Setting the volume per atom of AlAgSe2 (I-42d) by biaxial strain in the (001) plane

The aim is the biaxial strain in the (001) plane at which the volume per atom of AlAgSe2 (I-42d) comes to 24.19 Å³, within 0.01 Å³. The runs use PBEsol in VASP. Only the settings -1, -0.5, 0, +0.5 and +1 % can be computed.

The first run, at 0 %, gives 24.07 Å³. The current value is too low, and stretching a crystal usually gives it more volume. This points to +1 % as the next setting. It gives 24.19 Å³. This matches the target within the tolerance. The search ends here, after two runs.